Matching a required mean nearest-neighbour distance within a set of crystals of space group Pmm2

Our goal is a crystal with a mean nearest-neighbour distance of 2.8961 Å, allowing 0.0200 Å either way. There are 10 crystals of space group Pmm2 to choose from, and each calculation, done with PET-OMat-S in UPET, covers one of them. The table below gives the mean atomic mass of each candidate, which is known beforehand.

| candidate | mean atomic mass (u) |
|---|---|
| Co2Ni2As3P | 61.37 |
| Mn2Ni4PdPt | 80.77 |
| AlGaIn2P4 | 56.28 |
| KHf2BiO6 | 70.11 |
| Zr2HfSnO8 | 50.64 |
| Cr2TlBiO6 | 61.33 |
| AlGa3P4 | 45.01 |
| SiGeSn2 | 84.53 |
| SnPbSeS | 109.24 |
| Y2Sc3Al2InN8 | 37.09 |

For crystals of space group Pmm2, earlier results show the mean atomic mass and the mean nearest-neighbour distance mostly rising together, so a higher mean atomic mass suggests a larger mean nearest-neighbour distance. That guides our choice.

Our first calculation is for SiGeSn2, and it gives a mean nearest-neighbour distance of 2.5854 Å. This is too low, so a crystal with a higher mean atomic mass is chosen next: SnPbSeS, with a mean atomic mass of 109.24 u. It gives 2.8928 Å. So this crystal is the one we were looking for.